The aim is a density of 11.869 g/cm³ (tolerance 0.010 g/cm³) for TaNbN2 (P3m1), to be reached by varying the strain along [11-20] under uniaxial stress. Calculations use rSCAN in VASP. Runs can be carried out only at -2, -1, 0, +1 and +2 %, with no intermediate settings.

We start at 0 % and obtain 11.814 g/cm³. −2 % is chosen next because the value is too low and stretching a crystal usually lowers its density. This run gives 11.935 g/cm³. Drawing a straight line through the last two results points to about −0.9 %. The run at −1 %, closest to this, gives 11.872 g/cm³. This value falls inside the tolerance, which concludes the search.